Tuning the maximum atomic spin moment of MnGa2SiO6 (P-6m2) by pressure

I want to find the pressure at which MnGa2SiO6 (P-6m2) has a maximum atomic spin moment of 3.752 μB, within 0.006 μB. For this, I run PBEsol calculations in VASP. The protocol allows runs at 0, 3, 6 and 9 GPa and at no other settings.

Run 1 is at 0 GPa. It gives 3.811 μB.

I began at the extreme setting of the range. That result was above the target, which leaves only the settings on one side. With 3 GPa I get 3.756 μB. The target of 3.752 μB is reached at 3 GPa, with 3.756 μB. This concludes the search after two runs.